Search for a target Young's modulus among crystals that contain boron

This section searches 13 crystals that contain boron for one whose Young's modulus is 233 GPa, within 8 GPa. Each candidate is calculated separately with SevenNet-0 in SevenNet.

Earlier calculations give the following values of mean nearest-neighbour distance for the candidates.

```
candidate     structure  mean nearest-neighbour distance (Å)
Fe3NiB4          Pmn2_1                                 1.94
BP          zinc blende                                 1.96
Mg2MnB6            C2/m                                 1.91
GaBAs2            I-42d                                 2.20
CrMoB2           I4_1md                                 2.03
Sc9In2SnB3        P-3m1                                 2.53
Al4BP5               Cm                                 2.23
Cr2WB3             Cmcm                                 2.00
Hf3Co2RuB3         Amm2                                 2.34
B8AsP3N4            R3m                                 1.68
InBP2             P-4m2                                 2.16
Ga3BP4            P-43m                                 2.16
Ag4B3C            P-6m2                                 2.01
```

Among crystals that contain boron, earlier calculations indicate that those with a larger mean nearest-neighbour distance generally have a lower Young's modulus, and the selection was made on this basis. For the first candidate, Sc9In2SnB3, the Young's modulus comes out as 43 GPa. The value falls short of the target. The next candidate therefore has a smaller mean nearest-neighbour distance: CrMoB2, at 2.03 Å, which gives 237 GPa. This crystal is therefore the one sought.